# Adjusting biaxial strain in the (001) plane to reach a chosen in-plane stress in FeSbO2F2 (C2/c)

I wanted to find the biaxial strain in the (001) plane at which the in-plane stress of FeSbO2F2 (C2/c) reaches −3.33 GPa, within 0.30 GPa, using r2SCAN calculations in VASP. The available settings are limited to -1.6, -0.8, +0.8 and +1.6 %, and I have no runs at any other value.

I started at −0.8 % and obtained −1.58 GPa.
At this point the result is too high. I know that more stretching needs more tensile stress, so the next setting to try is −1.6 %. It gave −3.27 GPa.
The result lies within the tolerance of the target, so no further runs are needed.